Crystals of space group R-3m: locating a crystal by its maximum atomic spin moment

Among 10 crystals of space group R-3m, I searched for a maximum atomic spin moment of 3.37 μB within 0.10 μB, running r2SCAN in VASP for one candidate at a time. Before these calculations, all crystal structures were relaxed with LDA. The table lists the density of states near the Fermi level for each candidate, from previous calculations.

\begin{tabular}{lr}
\hline
candidate & DOS within 0.2 eV of the Fermi level (states/eV per atom) \\
\hline
Mn2Co4GeSb & 0.216 \\
NaSmS2 & 0.355 \\
NiPt & 0.657 \\
FeW3 & 0.573 \\
NiPd & 0.649 \\
Fe3Rh & 0.407 \\
NbCrN2 & 0.451 \\
MnW3 & 0.675 \\
Fe2CO & 0.846 \\
Fe3Co & 0.309 \\
\hline
\end{tabular}

For crystals of space group R-3m, previous results show a trend: higher density of states near the Fermi level, mostly smaller maximum atomic spin moment. The choice of candidates follows it. The calculated maximum atomic spin moment of NbCrN2, the first candidate, is 2.42 μB. Below target, so the next candidate has a lower density of states near the Fermi level: Fe3Co at 0.309 states/eV per atom. It gives 2.60 μB. That is below target. Next is Mn2Co4GeSb, with a lower density of states near the Fermi level of 0.216 states/eV per atom. Result: 3.39 μB. This crystal meets the target within the tolerance. Total: three runs.